We are given 11 crystals that contain niobium and wish to find one whose Debye temperature lies within 10.0 K of 333.9 K. The Debye temperature is computed for a single candidate at a time, with SevenNet-l3i5 in SevenNet 0.13.0.

Each candidate's mean atomic mass is available in advance, and the values are set out below.

| candidate | structure | mean atomic mass (u) |
|---|---|---|
| Mg4ScNbO8 | I-4 | 25.9 |
| RbNb4O5F | P4/mmm | 50.6 |
| Nb6InPt | Pm-3 | 108.4 |
| Hf3Nb4C3N4 | Cm | 71.4 |
| Ta3NbIr4 | I4/mmm | 175.6 |
| Ta5NbFe7 | R3m | 106.8 |
| Ti3Nb3Si2C4 | P3m1 | 43.9 |
| TaNb3Ge4Sb2As2 | I4mm | 95.3 |
| Zr4NbN5 | R-3m | 52.8 |
| TiNbSiC | R3m | 45.2 |
| Hf2TaNb2C5 | R3m | 78.4 |

Earlier results for crystals that contain niobium show that those with a higher mean atomic mass mostly have a lower Debye temperature. We use this to guide the choice.

We begin with Ta3NbIr4, and its Debye temperature is found to be 244.8 K. The result is below the target. The next candidate should have a lower mean atomic mass, and Nb6InPt, at 108.4 u, gives 276.3 K. The target has not been reached, and so the next choice is TaNb3Ge4Sb2As2, with a lower mean atomic mass (95.3 u). This gives 342.7 K. This is the crystal that meets the target of 333.9 K, and we stop after three runs.